The aim was to find the biaxial strain in the (001) plane at which the strain normal to the plane of BaSrZr2O6 (Cmcm) reached −0.8 %, within 0.1 %. This was answered with r2SCAN calculations in VASP. No runs were possible between or beyond the listed settings, which were -1.6, -0.8, +0.8 and +1.6 %.

A first run at +1.6 % gave −1.0 %. The result up to this point was too low, and a crystal that is stretched in a plane usually gets thinner across it. The search therefore went on with +0.8 %, which gave −0.5 %. Between the neighbouring settings +0.8 % and +1.6 % the result passed through −0.8 %, but no available setting came within the tolerance. The closest result, −1.0 %, came from +1.6 %. A linear estimate put the crossing at about +1.28 %.